The pressure is sought at which AlGa3As2P2 (Cm) has a lattice parameter b of 3.9528 Å (tolerance 0.0030 Å). Runs are done with GFN1-xTB in tblite 0.8.0. No settings other than 0, 1, 2 and 3 GPa can be run.

The initial calculation is made at 0 GPa and returns 4.0098 Å.

The result so far is too high, and pressure usually shortens the lattice parameters. On that basis the search continues with 2 GPa, which returns 3.9711 Å.

A straight line through the two latest points meets the target near 2.9 GPa, so 3 GPa is chosen. Result: 3.9541 Å.

That meets the target of 3.9528 Å within the set tolerance, so no further runs are needed.